PBEsol calculations with the unnamed plane-wave code locate the pressure giving NiSi2 (fluorite) a density of 5.269 g/cm³ (tolerance 0.030 g/cm³). The accessible settings are restricted to 0, 5, 10, 15 and 20 GPa.

We begin at 0 GPa and obtain 4.872 g/cm³. Because pressure raises the density, a value that is too low points to 10 GPa. It gives 5.148 g/cm³.

A linear estimate from the last two runs points to about 14.4 GPa. We run the nearest setting, 15 GPa, and obtain 5.270 g/cm³. This is within tolerance, and the search ends.